To see at which pressure Nb5CN4 (R-3m) attains a lattice parameter a of 3.127 Å, within 0.001 Å, we run a sequence of calculations with r2SCAN in VASP. It is worth stating the constraint explicitly: the only settings available for runs are 0, 3, 6 and 9 GPa.

At 0 GPa, the starting point, the result is 3.136 Å. The value so far is too high. Since pressure usually shortens the lattice parameters, the next setting should lie on the side this indicates, and so we take 6 GPa, which gives 3.117 Å.

A linear estimate from the last two runs puts the target at roughly 2.8 GPa. The nearest setting is 3 GPa, which gives 3.127 Å. That lies within the tolerance of the target, so the search ends here.